We want to find the pressure at which the lattice parameter a of ZnGeO3 (R-3) reaches 4.9162 Å, within 0.0020 Å. To answer this, we run calculations with rigid-ion Morse in LAMMPS. For this question, the available settings are 0, 1.5, 3 and 4.5 GPa, and we cannot compute any values in between.

The search starts at 4.5 GPa, where the result is 4.9049 Å.

The current value is too low, and pressure usually shortens the lattice parameters. The next setting is therefore 3 GPa. It returns 4.9148 Å. This meets the target of 4.9162 Å within the tolerance, and the search finishes after two runs.